### Finding a crystal with a chosen maximum zone-centre phonon frequency without LO shift among crystals that contain gallium

The question is which of 11 crystals that contain gallium has a maximum zone-centre phonon frequency without LO shift of 280.17 cm⁻¹, within 20.00 cm⁻¹. The maximum zone-centre phonon frequency without LO shift is calculated with MACE-MPA-0 in MACE, one candidate at a time.

Here are the bulk moduli of the candidates, taken from calculations done before:

| candidate | structure | bulk modulus (GPa) |
|---|---|---|
| GaInAu2O4 | C2/m | 112 |
| Al3GaCu4O8 | P-3m1 | 159 |
| GaAuSe2 | R3m | 33 |
| Ti2GaCu | I4/mmm | 109 |
| AlGa4InN6 | P3m1 | 155 |
| GaNi | CsCl type | 154 |
| YAl2GaN4 | Pm | 150 |
| Al2GaSb2As | Cm | 54 |
| GaInBiP | P3m1 | 41 |
| ZnGaAu | half-Heusler | 71 |
| Ga4In4As5P3 | P3m1 | 59 |

A rule of thumb from earlier work on crystals that contain gallium: where the bulk modulus is higher, the maximum zone-centre phonon frequency without LO shift is mostly higher. This guides the choice here.

1. For GaInAu2O4, the first one tried, the maximum zone-centre phonon frequency without LO shift is 541.03 cm⁻¹.
2. Too high. A lower bulk modulus should help, so Ga4In4As5P3 is next, with a bulk modulus of 59 GPa, and it gives 336.62 cm⁻¹.
3. The linear estimate through the last two runs is a bulk modulus near 44 GPa. The best match left is GaInBiP, with 41 GPa, giving 282.73 cm⁻¹.

So this crystal is the one, found after three runs.